Finding the strain along [100] under uniaxial stress that gives ZrO2 (Pca2_1) a chosen mean nearest-neighbour distance

We want the strain along [100] under uniaxial stress at which ZrO2 (Pca2_1) has a mean nearest-neighbour distance of 2.068 Å, give or take 0.001 Å, and find it with r2SCAN in VASP 6.6.1. The set of possible runs is fixed: -2.4, -1.2, 0, +1.2 and +2.4 %.

The search begins with a run at 0 %, giving 2.071 Å. The value is too high, but one run alone does not tell us which way to move. A second run at +2.4 % gives 2.066 Å. A linear estimate from the last two runs gives about +1.4 %. The nearest setting we can use is +1.2 %, and it yields 2.068 Å. This meets the target of 2.068 Å within the tolerance, so no further runs are needed.